## Minimum direct gap across crystals of space group R3m and the search for a target value

We want to find, among 12 crystals of space group R3m, one with a minimum direct gap of 3.523 eV, give or take 0.100 eV. I calculate the minimum direct gap with r2SCAN in VASP 6.6.1 for one candidate after the other. Before these calculations, the structures had been relaxed with rev-vdW-DF2.

For every candidate the mean atomic mass is already available, as shown in the following table.

| candidate | mean atomic mass (u) |
|---|---|
| InPO3 | 38.76 |
| NbPb3PO8 | 67.19 |
| GeSb2S4 | 63.48 |
| NaPO3 | 20.39 |
| Ge2BiSbTe5 | 123.78 |
| TaPb3PO8 | 73.96 |
| GaInAsCl | 73.73 |
| GeSb2Te4 | 118.08 |
| GeBi2Te2S2 | 115.70 |
| SnPbAsP | 107.95 |
| AgPO3 | 37.37 |
| ScInAsCl | 67.54 |

Earlier results for crystals of space group R3m show that those with a higher mean atomic mass mostly have a smaller minimum direct gap, so I used that to guide the choice. Starting with GeSb2S4, the result was 0.209 eV. That is too low, so the next candidate has a lower mean atomic mass: NaPO3, with 20.39 u. It gave 3.680 eV. The value is too high, so the next choice was AgPO3, whose mean atomic mass is higher at 37.37 u. It came out at 1.959 eV. To answer your question: we did not find a match. The rule guiding the search, together with what we have computed, puts the mean atomic mass of the wanted crystal somewhere from 20.39 u to 37.37 u. None of the candidates we have not yet tried lies in that window. The nearest result was that of NaPO3, with 3.680 eV.